## Finding the biaxial strain in the (111) plane at which WS3 (ReO3 type) reaches a set mean nearest-neighbour distance

Using r2SCAN in VASP 6.6.1, I search for the biaxial strain in the (111) plane that gives WS3 (ReO3 type) a mean nearest-neighbour distance of 2.340 Å, with a tolerance of 0.002 Å. The workflow only runs at a fixed set of settings, so I can choose among -2.4, -1.2, 0, +1.2 and +2.4 % and no other values.

Starting at 0 %, I get 2.333 Å. So far the result has been too low. Stretching a crystal usually moves its atoms apart, which is why I chose +2.4 % for the next run. The result was 2.349 Å. A linear estimate from the last two runs puts the target near +1.0 %, so I run at +1.2 %, the closest setting available. It gives 2.341 Å. The run at +1.2 % meets the target of 2.340 Å with 2.341 Å, after three runs in total.